What pressure brings the minimum optical phonon frequency of Ni3Sn4 (C2/m) to 104.13 cm⁻¹? We accept anything within 0.90 cm⁻¹ and find it with r2SCAN calculations in the unnamed code. Keep in mind that runs are possible only at 0, 5, 10, 15 and 20 GPa, and at no other setting.

We begin at 15 GPa, which gives 110.61 cm⁻¹. That is too high, and from one run we can't tell which way to go. So we try 10 GPa as well, which gives 106.60 cm⁻¹. From the last two runs, a linear estimate says about 6.9 GPa. We go to 5 GPa, as close as we can get, and the result is 102.10 cm⁻¹. No setting hits the target here. The neighbours 5 GPa and 10 GPa bracket 104.13 cm⁻¹, yet both miss by more than the tolerance. The nearest result comes from 5 GPa, at 102.10 cm⁻¹, and a straight line between the two puts the crossing near 7.3 GPa.